Determination of the biaxial strain in its plane at which BiSbSe3 (single layer) attains a target film height

It was to be determined at which biaxial strain in its plane the film height of BiSbSe3 (single layer) comes to 7.06 Å within 0.01 Å. Calculations were performed with GPAW 26.7.0 at the PBEsol level. No runs can be carried out except at -2, -1, 0, +1 and +2 %.

A first calculation was made at +1 %, yielding 6.84 Å.

The first value lies below the target. To establish which way to proceed, a second run was carried out at −1 %. The result was 6.99 Å.

According to a straight line through the last two runs, the target lies at about −1.9 %. The closest setting available, −2 %, gave 7.06 Å.

The target of 7.06 Å is thus met within the tolerance, and the search is ended after three runs.